Sought: the share of Se replaced by S that brings the mean nearest-neighbour distance of WMoSe4 (single layer) to 2.48 Å, within 0.01 Å. Each run uses SevenNet-0 in SevenNet. Only the settings 0, 25, 50, 75 and 100 % are available for calculation, and no values in between can be run.

The first run, at 100 %, gives 2.42 Å. Since the first run already used an end setting and fell short, the remaining candidates all lie on one side of it. Of these, 75 % was tried next and gave 2.43 Å. That moved toward the target without reaching it, so the search goes on to 50 %, which gives 2.45 Å. The step helped but fell short. Further on, at 25 %, the result is 2.48 Å. Since the result is within the tolerance, the search ends.

The following table gathers these runs in the order in which they were made.

| share replaced (%) | mean nearest-neighbour distance (Å) |
|---|---|
| 100 | 2.42 |
| 75 | 2.43 |
| 50 | 2.45 |
| 25 | 2.48 |